This search looks for a crystal with a formation energy of -1.201 eV/atom, within 0.070 eV/atom, among 14 crystals that contain tantalum. The formation energy is calculated with PBE in VASP, one candidate at a time. The following table lists the mean nearest-neighbour distance of each candidate. These values come from earlier calculations.

| candidate | structure | mean nearest-neighbour distance (Å) |
|---|---|---|
| LaTaN2O | Fmmm | 2.156 |
| TaW2MoCN3 | P3m1 | 2.178 |
| TaFeSn2O6 | P4/mmm | 2.118 |
| Ta2NbV2CrC4 | Pm | 2.074 |
| HfTa2N3 | P2/m | 2.216 |
| TaNbCu2O6 | R3 | 2.005 |
| TaGePbBiO6 | F-43m | 2.224 |
| Ta4NbWC2N4 | Imm2 | 2.086 |
| Ta2S5 | Pmm2 | 2.353 |
| KNaTaNbO6 | Pmmm | 2.165 |
| HfTaC2 | Cm | 2.262 |
| TaNiSi | half-Heusler | 2.454 |
| Sc2TaBiN4 | P-6m2 | 2.262 |
| Na4TaSbAs4 | I222 | 2.715 |

Earlier results for crystals that contain tantalum show that those with a larger mean nearest-neighbour distance mostly have a higher formation energy. This guides the choice of candidates. The first calculation is for LaTaN2O. The formation energy is -1.951 eV/atom. The target is higher than this result. The next choice is Ta2S5, whose mean nearest-neighbour distance is larger, at 2.353 Å. It gives -0.602 eV/atom. The value is too high. HfTa2N3 is calculated next, because its mean nearest-neighbour distance of 2.216 Å is smaller. The result is -1.156 eV/atom. Its result matches the target of -1.201 eV/atom within the tolerance. This crystal is the one sought.